### Looking through crystals of three elements for a crystal with a given volume per atom

This search asks which of 13 crystals of three elements reaches a volume per atom of 14.373 Å³, within 0.500 Å³. The volume per atom is computed for a single candidate at each step, with PBEsol in VASP 6.6.1.

Here are the candidates together with their known mean atomic mass.

```
candidate  structure  mean atomic mass (u)
CaLa3In4        I4mm                 114.5
InPd2Sb        P-6m2                 112.4
Tl2CO           P3m1                 109.2
Ti3InO6           R3                  35.4
LuGa3O6           Cm                  48.0
KCuAs       P6_3/mmc                  59.2
GaCuS2        P4/mmm                  49.3
Nb3RuO8         Immm                  42.3
Zr3Nb3C4        P3m1                  60.0
Zn3CdAu4        R-3m                 137.1
Mn3Al2Co3      P-4m2                  49.4
NiSbSe4         P2/m                  82.7
Zr3Ti3C4        P3m1                  46.5
```

In earlier results for crystals of three elements, mean atomic mass and volume per atom mostly rise together: a higher mean atomic mass tends to mean a larger volume per atom.

Our first calculation is for InPd2Sb, and it gives a volume per atom of 19.779 Å³. We need to come down, so we try a lower mean atomic mass: Zr3Nb3C4 at 60.0 u, which gives 14.182 Å³. That meets the target of 14.373 Å³, and this crystal is the one we were after.